Using CP2K 2026.2 with PBE+D3(BJ), the volume per atom is calculated for one of 13 crystals of two elements after another, until one comes within 1.000 Å³ of 28.964 Å³. To guide the choice, the mean atomic mass is known for all candidates:

| candidate | structure | mean atomic mass (u) |
|---|---|---|
| CsK3 | P4/mmm | 63 |
| GaSb | zinc blende | 96 |
| GeO2 | I4_1/amd | 35 |
| SiO2 | I4_1/amd | 20 |
| AgCl | rock salt | 72 |
| GeSn | wurtzite | 96 |
| SnP | I4mm | 75 |
| Sb2Te3 | C2/c | 125 |
| SnO | P4/nmm | 67 |
| Sb2Se3 | R-3m | 96 |
| La5Ge3 | P6_3/mcm | 114 |
| Se3O4 | Pmmm | 43 |
| NaSb | P6_3/mmc | 72 |

Earlier results for crystals of two elements show that those with a higher mean atomic mass mostly have a larger volume per atom, which helps guide the choice. The search starts with AgCl, which gives 21.114 Å³. That is too low, so the next candidate has a higher mean atomic mass: GeSn, with 96 u. It gives 29.407 Å³. The result falls within the tolerance, so this crystal is the answer and no more candidates need checking.